Sought is the pressure at which BN (P6_3/mmc) has an effective electron mass of 0.46 mₑ, within 0.01 mₑ. Calculations with r2SCAN in Quantum ESPRESSO 7.5 are used. The crystal structures were relaxed with rev-vdW-DF2 before these calculations. Only 0, 1.5, 3 and 4.5 GPa are supported as settings for new runs.

Starting at 4.5 GPa, the result is 0.43 mₑ.

The opening run at the outermost setting gave too low a value. The search was accordingly continued on the only side left, with 1.5 GPa, for which 0.49 mₑ was obtained.

The linear estimate based on the last two runs is 3.0 GPa. Taking the nearest available setting, 3 GPa, yields 0.46 mₑ.

The result at 3 GPa, 0.46 mₑ, meets the target of 0.46 mₑ. Three runs were needed in total.